Search over shear strain between [0001] and [1-100] for Ti3VWC5 (R3m), target mean nearest-neighbour distance 2.111 Å within 0.002 Å, using PBE in Quantum ESPRESSO 7.5. Settings other than 0, +1.5, +3 and +4.5 % cannot be run.

Beginning at 0 %: 2.142 Å.

With the first run at an end of the range and its value too high, only one direction is left. Running +3 % gives 2.112 Å.

This meets the target: +3 %, with 2.112 Å, after two runs.